The goal here is to find the biaxial strain in the (001) plane at which NiSi3P4 (I-42m) has a c-axis lattice thermal conductivity at 300 K of 32.26 W/(m K), within 0.20 W/(m K). We answer this with PBEsol, using VASP. The set of allowed settings is limited to -1, 0, +1 and +2 %.

As a starting point, we take 0 %. The result is 33.73 W/(m K).

That is too high. To find out which way to move, a second run at +2 % is needed. It gives 30.49 W/(m K).

From the last two runs, a linear estimate gives about +0.9 %. The run at +1 %, the nearest setting available, yields 32.30 W/(m K).

This meets the tolerance, and the search finishes.